The search covers 13 crystals of space group P-3m1. Goal: an elastic constant C33 of 133.8 GPa, within 9.0 GPa. Each candidate is run separately with rigid-ion Morse in LAMMPS. Earlier calculations give the volume per atom of each candidate:

| candidate | volume per atom (Å³) |
|---|---|
| Ba2SrTi3O9 | 12.579 |
| BaSr2TiSn2O9 | 13.188 |
| SrCaO2 | 15.341 |
| Sr3ZrTi2O9 | 12.795 |
| BaSr2ZrTi2O9 | 13.017 |
| CoNi5O6 | 9.249 |
| Ca2MgO3 | 12.235 |
| Sr2CaO3 | 15.783 |
| GdScO3 | 13.137 |
| Ba2SrZrTi2O9 | 13.200 |
| BaSr2O3 | 18.189 |
| Zr2GeO6 | 10.382 |
| Ba3ZrSn2O9 | 14.278 |

In earlier results on crystals of space group P-3m1, volumes per atom and elastic constants C33 mostly move in opposite directions: a larger volume per atom, a lower elastic constant C33. That guides the choice. Starting with Ba2SrTi3O9 gives 334.9 GPa. The last result is above the target, so the search moves to a larger volume per atom. BaSr2O3, with 18.189 Å³, gives 102.5 GPa. Too low. A crystal with a smaller volume per atom comes next: Sr2CaO3, at 15.783 Å³. It gives 135.4 GPa. That matches 133.8 GPa within the tolerance, so this is the crystal.